A screen of films that contain aluminium for a given ionisation energy

Here we have 13 films that contain aluminium. We want one whose ionisation energy is 5.110 eV, give or take 0.090 eV. The runs use PBE in Quantum ESPRESSO, one candidate at a time.

Earlier calculations give the band gap of each candidate. The table below lists them.

<table>
<tr><th>candidate</th><th>crystal structure</th><th>film</th><th>band gap (eV)</th></tr>
<tr><td>AlSb(11-20)</td><td>wurtzite</td><td>8.8 Å</td><td>1.3</td></tr>
<tr><td>Al5In2N7(0001)</td><td>–</td><td>15 Å, In at the surface</td><td>0.4</td></tr>
<tr><td>Al2GaSb3(11-20)</td><td>P3m1</td><td>4.4 Å</td><td>1.3</td></tr>
<tr><td>MgAl2N2(11-20)</td><td>R-3m</td><td>4.5 Å</td><td>0.3</td></tr>
<tr><td>AlGaAsN(11-20)</td><td>P3m1</td><td>9.0 Å</td><td>0.2</td></tr>
<tr><td>AlCuH4(100)</td><td>Cmmm</td><td>5.9 Å</td><td>0.6</td></tr>
<tr><td>AlGaCu2O4(010)</td><td>C2/m</td><td>4.4 Å</td><td>0.8</td></tr>
<tr><td>Al3AsP2(100)</td><td>Pmn2_1</td><td>3.9 Å</td><td>2.2</td></tr>
<tr><td>Sc3Al2BN6(11-20)</td><td>–</td><td>9 Å, B at the surface</td><td>0.8</td></tr>
<tr><td>AlGa2SbAs2(11-20)</td><td>P3m1</td><td>10.4 Å</td><td>0.7</td></tr>
<tr><td>AlIn4As5(11-20)</td><td>R3m</td><td>6.5 Å</td><td>0.5</td></tr>
<tr><td>AlH3(11-20)</td><td>R-3c</td><td>4.5 Å</td><td>3.0</td></tr>
<tr><td>Al3In2N5(11-20)</td><td>–</td><td>8 Å, In at the surface</td><td>1.0</td></tr>
</table>

For films that contain aluminium, earlier results link band gap and ionisation energy. Where the band gap is larger, the ionisation energy is mostly higher too. This helps us pick candidates.

The first candidate is Al3AsP2(100). Its ionisation energy comes out as 5.904 eV. This is too high. So we pick a crystal with a smaller band gap: AlSb(11-20), with 1.3 eV. It gives 5.048 eV. This is the crystal we want. It took two runs to find it.